Among 16 films with (110) faces, which one comes to an ionisation energy of 4.88 eV, within 0.10 eV? To find out, PBEsol calculations are run in the unnamed code, one crystal at a time.

From previous calculations, the mean nearest-neighbour distances of the candidates are:

```json
[
  {"candidate": "HfSiO4(110)", "crystal structure": "I4_1/amd", "film": "9.3 Å", "mean nearest-neighbour distance (Å)": 1.7168},
  {"candidate": "SiO2(110)", "crystal structure": "C222_1", "film": "4.3 Å", "mean nearest-neighbour distance (Å)": 1.6309},
  {"candidate": "InAs(110)", "crystal structure": "zinc blende", "film": "15.1 Å", "mean nearest-neighbour distance (Å)": 2.6229},
  {"candidate": "BSbO4(110)", "crystal structure": "I4_1/amd", "film": "8.9 Å", "mean nearest-neighbour distance (Å)": 1.5895},
  {"candidate": "HfO2(110)", "crystal structure": "Pca2_1", "film": "7.2 Å", "mean nearest-neighbour distance (Å)": 2.0143},
  {"candidate": "HfPtSn2Te8(110)", "crystal structure": "–", "film": "11 Å, Hf at the surface", "mean nearest-neighbour distance (Å)": 2.7458},
  {"candidate": "YPO4(110)", "crystal structure": "I4_1/amd", "film": "7.3 Å", "mean nearest-neighbour distance (Å)": 1.6708},
  {"candidate": "ThSiO4(110)", "crystal structure": "I4_1/amd", "film": "12.6 Å", "mean nearest-neighbour distance (Å)": 1.7584},
  {"candidate": "HfNF(110)", "crystal structure": "half-Heusler", "film": "12.7 Å", "mean nearest-neighbour distance (Å)": 2.1520},
  {"candidate": "Be5Sn5Sb4P6(110)", "crystal structure": "–", "film": "10 Å, Sb at the surface", "mean nearest-neighbour distance (Å)": 2.2781},
  {"candidate": "GaN(110)", "crystal structure": "zinc blende", "film": "9.5 Å", "mean nearest-neighbour distance (Å)": 1.9041},
  {"candidate": "Cs3AlF6(110)", "crystal structure": "Fm-3m", "film": "13.0 Å", "mean nearest-neighbour distance (Å)": 2.1449},
  {"candidate": "MgO(110)", "crystal structure": "–", "film": "12 Å, Mg at the surface", "mean nearest-neighbour distance (Å)": 2.0521},
  {"candidate": "LaSO(110)", "crystal structure": "Cmce", "film": "5.4 Å", "mean nearest-neighbour distance (Å)": 2.1472},
  {"candidate": "Mg3ZnO4(110)", "crystal structure": "–", "film": "12 Å, Zn at the surface", "mean nearest-neighbour distance (Å)": 2.0608},
  {"candidate": "V2Mn2O7(110)", "crystal structure": "C2/m", "film": "5.0 Å", "mean nearest-neighbour distance (Å)": 1.7754}
]
```

Among films with (110) faces, a larger mean nearest-neighbour distance has mostly gone with a lower ionisation energy in earlier results. The search uses this to pick candidates. For Cs3AlF6(110), the first candidate, the result is 6.50 eV. Since the value lies above the target, we take InAs(110), whose mean nearest-neighbour distance is larger at 2.6229 Å. Its result is 4.85 eV. The result is within the tolerance. This is the crystal we were searching for.